On the strain along [001] under uniaxial stress required for a given band gap of Al3Ga2InN6 (Cm)

To find the strain along [001] under uniaxial stress at which Al3Ga2InN6 (Cm) has a band gap of 3.223 eV (within 0.008 eV), I ran a series of HSE06@PBE calculations in GPAW. These values refer to structures relaxed beforehand with r2SCAN. Runs are possible at -0.5, 0, +0.5 and +1 % and at no other settings.

At 0 %, the calculation gives 3.240 eV.
That is too high, and a single run does not show which way to go, so the next run was at -0.5 %. It gave 3.279 eV.
The direction was wrong, so I tried +1 % on the other side instead, which gave 3.158 eV.
Since the target is bracketed by 0 % and +1 %, I tried +0.5 %, which lies between them, and obtained 3.200 eV.
The target of 3.223 eV falls between the results obtained at the neighbouring settings 0 % and +0.5 %. Neither is within the tolerance, so no setting is found. The closest result is the one for 0 %, namely 3.240 eV. A linear estimate between the two points gives about +0.21 %.